The band gap across crystals that contain oxygen and the search for a chosen value

Calculations with PBE in VASP are used to search 10 crystals that contain oxygen for one whose band gap comes to 2.29 eV, allowing a deviation of 0.09 eV, with one candidate calculated at a time.

Previous calculations supply the volume per atom of all candidates considered here, which are listed in the following table.

```
candidate  structure  volume per atom (Å³)
PbO2            Pnnm                  14.8
Sn2TeO        P4/mmm                  26.3
Ta2NbO2       P4/mmm                  14.8
SnBi2O5         Cmcm                  17.4
Be3Se2O     P6_3/mmc                  13.2
TiO2          P2_1/c                   9.9
Zn4O            P31m                  19.6
ZrO2        P4_2/nmc                  11.5
Si5O          P6/mmm                  20.1
Ca2O           P-4m2                  27.5
```

Earlier results for crystals that contain oxygen show that those with a larger volume per atom mostly have a smaller band gap, and this trend guides the choice of candidates. The search opens with PbO2, for which the band gap comes to 0.11 eV. This falls short of the target, and the search therefore turns to a crystal with a smaller volume per atom, namely TiO2 (9.9 Å³). Its result is 2.25 eV. With this result, the crystal in question is identified as the one that was sought, after two runs in total.